## Using the biaxial strain in the (001) plane to reach a target strain normal to the plane for AlGaCu2O4 (Imm2)

Here we want to know what biaxial strain in the (001) plane brings the strain normal to the plane of AlGaCu2O4 (Imm2) to 0.36 %, within a tolerance of 0.07 %. Each step is a calculation with PBEsol using VASP 6.6.1. Keep in mind that runs can only be done at the following settings: -1, -0.5, +0.5 and +1 %.

Starting at -1 %, the result is 0.72 %. So far the value is too high. Since a crystal that is stretched in a plane usually gets thinner across it, the next setting should lie on the side this points to, so we try +0.5 %. It gives -0.34 %. A straight line through the last two runs reaches the target at about -0.49 %. The nearest available setting is -0.5 %, which gives 0.35 %. This result is close enough to the target of 0.36 %, and the search stops here after three runs.